We now use CP2K and LDA to find out at what biaxial strain in the (0001) plane the strain normal to the plane of InAlN2 (P3m1) comes to -0.62 %, allowing a tolerance of 0.10 %. We are limited to a fixed set of settings here, namely -2, -1, +1 and +2 %, so no other values can be chosen.

We begin at -1 %, which gives 0.55 %. With the value currently too high, we can use the fact that a crystal that is stretched in a plane usually gets thinner across it. This points us to +2 %, which gives -1.15 %. Using a linear estimate based on the last two runs, the target should lie at about +1.1 %. We try +1 %, the nearest available setting, which gives -0.57 %. That falls within the tolerance, and the search is complete.